### Finding the right biaxial strain in the (001) plane for the band gap of CaH2CClO3 (C2/m)

The aim was a band gap of 3.458 eV for CaH2CClO3 (C2/m), within 0.006 eV, by adjusting the biaxial strain in the (001) plane. All runs were LDA calculations in SIESTA. Bear in mind that the structures were relaxed with a different method, PBEsol, before these runs. The set-up only allows runs at -2, -1, 0, +1 and +2 %, so I can't check any intermediate values.

At +2 %, the starting point, the result was 3.473 eV.

The first run used a setting at one end of the range, and its result was too high. That leaves only the settings on one side, so I tried +1 % next, which gave 3.459 eV. That falls within the tolerance, so no further runs were needed.